For TiVCN (P4/mmm), a Fermi velocity of 4.973 ×10⁵ m/s is targeted, with a tolerance of 0.010 ×10⁵ m/s. The strain along [001] under uniaxial stress is varied, and each setting is calculated with PBE in FLEUR. The crystal structures had been relaxed with PBEsol before these calculations. The calculations are available only at the following settings: -2, -1, 0, +1 and +2 %.

The initial setting is 0 %. It gives 4.914 ×10⁵ m/s. Since the value is too low and one run gives no direction, the next run is at +1 %. It yields 4.859 ×10⁵ m/s. The last two runs suggest, by a linear estimate, a setting of about -1.1 %. The closest available one is -1 %. It gives 4.967 ×10⁵ m/s. The target was 4.973 ×10⁵ m/s, and this result lies within the tolerance. The search therefore ends.